The question here is at which uniaxial strain along z the shortest interatomic distance of Sc (hcp) reaches 3.26 Å, within 0.01 Å. Calculations with PBE in the unnamed code answer it. One thing to be aware of is that the setting cannot be varied freely. Runs are possible at -0.63, 0, +2.2 and +4.76 % and at no other values.

At 0 %, the starting point, the result is 3.22 Å. The current result is too low, and stretching a crystal usually moves its atoms apart. Putting those two together, the next setting to try was +4.76 %. It gave 3.32 Å. The last two points, joined by a straight line, hit the target at about +1.90 %. The nearest setting to that is +2.2 %, which comes out at 3.27 Å. That is within the tolerance, so the search stops here.